Searching among crystals that contain cadmium for a chosen mean nearest-neighbour distance

To find which of 13 crystals that contain cadmium reaches a mean nearest-neighbour distance of 2.928 Å within 0.030 Å, candidates are calculated in turn with PET-OMat-S in UPET 0.3.1. The mean atomic mass of each candidate is known beforehand and appears in the table below.

```json
[
  {"candidate": "MgZnCd2Te4", "structure": "Cm", "mean atomic mass (u)": 103.1},
  {"candidate": "Cd2HgS3", "structure": "I-4m2", "mean atomic mass (u)": 86.9},
  {"candidate": "GaCdCuS3", "structure": "Cm", "mean atomic mass (u)": 57.0},
  {"candidate": "CdPb2Te2Se", "structure": "I4mm", "mean atomic mass (u)": 143.5},
  {"candidate": "Cd2TeS", "structure": "Cm", "mean atomic mass (u)": 96.1},
  {"candidate": "CdPbS2", "structure": "P3m1", "mean atomic mass (u)": 95.9},
  {"candidate": "Tl2Cd2I3Cl3", "structure": "P-4m2", "mean atomic mass (u)": 112.1},
  {"candidate": "MgCd4S5", "structure": "I-4m2", "mean atomic mass (u)": 63.4},
  {"candidate": "CdSnPN", "structure": "P3m1", "mean atomic mass (u)": 69.0},
  {"candidate": "CdCO3", "structure": "Pnma", "mean atomic mass (u)": 34.5},
  {"candidate": "Zn2CdHgSe4", "structure": "P3m1", "mean atomic mass (u)": 95.0},
  {"candidate": "Be3Cd2TeS4", "structure": "R3m", "mean atomic mass (u)": 50.8},
  {"candidate": "MgCd3Te4", "structure": "Cmmm", "mean atomic mass (u)": 109.0}
]
```

Among crystals that contain cadmium, a higher mean atomic mass has mostly gone together with a larger mean nearest-neighbour distance in earlier results, and the search uses this as a guide.

The search starts with CdSnPN. Its calculated mean nearest-neighbour distance is 2.340 Å. As the result falls short of the target, we turn to a crystal with a higher mean atomic mass, namely Tl2Cd2I3Cl3 (112.1 u), which yields 2.942 Å. This is the crystal the search was looking for, so no further candidates need to be checked.